### Worked example: which biaxial strain in the (001) plane yields the wanted volume per atom for Cs4TiSnCl12 (P4/mmm)

The task is to find the biaxial strain in the (001) plane that brings the volume per atom of Cs4TiSnCl12 (P4/mmm) to 30.04 Å³, within 0.03 Å³. Each run is a calculation with PET-MAD-S 1.6+D3(BJ) in UPET. Only the settings -0.5, 0, +0.5 and +1 % are available for the calculations.

A first calculation at 0 % yields 29.84 Å³. We have a value that is too low. It is known that stretching a crystal usually gives it more volume. That points the search toward +0.5 %. With +0.5 % we obtain 29.96 Å³. A straight line through the last two runs reaches the target at about +0.83 %. The nearest available setting is +1 %. It gives 30.09 Å³. The results for +0.5 % and +1 % lie on either side of 30.04 Å³. These two settings are neighbours. Neither is within the tolerance. We therefore keep +1 %, whose result is 30.09 Å³. The target would be reached at about +0.81 % on a straight line between them.